# Target longitudinal speed of sound in crystals that contain lanthanum

Among 12 crystals that contain lanthanum, the target is a longitudinal speed of sound of 3.482 km/s to within 0.060 km/s. Calculations use PET-MAD-S 1.6 in UPET and treat one candidate at a time. The mean atomic mass of each candidate is known in advance:

```
candidate	structure	mean atomic mass (u)
La2Mg3Cd5	Amm2	91.3
La3Cd2Hg	P-3m1	140.4
LaH2	fluorite	47.0
LaTlHg2	Heusler	186.1
SrLaAuSi3	Amm2	84.6
LaSiGe	I-4m2	79.9
La4Bi3Sb	Pm-3m	163.0
La2Au2GePb	P3m1	158.6
LaGa3Ag	I-4m2	91.2
LaYMgOs	F-43m	110.6
La2Pd2Bi	P4/mbm	139.9
LaYB4C4	P4/m	31.9
```

Earlier results for crystals that contain lanthanum show that those with a higher mean atomic mass mostly have a lower longitudinal speed of sound. This guides the choice of candidates.

First, LaTlHg2 is calculated. Its longitudinal speed of sound is 2.313 km/s. Since the value is below the target, the next candidate has a lower mean atomic mass: La3Cd2Hg at 140.4 u, giving 2.893 km/s. A straight line through the last two results puts the target at a mean atomic mass of about 94.0 u. Of the remaining crystals, La2Mg3Cd5 comes nearest (91.3 u) and gives 3.458 km/s. This value matches the target of 3.482 km/s within the tolerance, so the search ends with this crystal.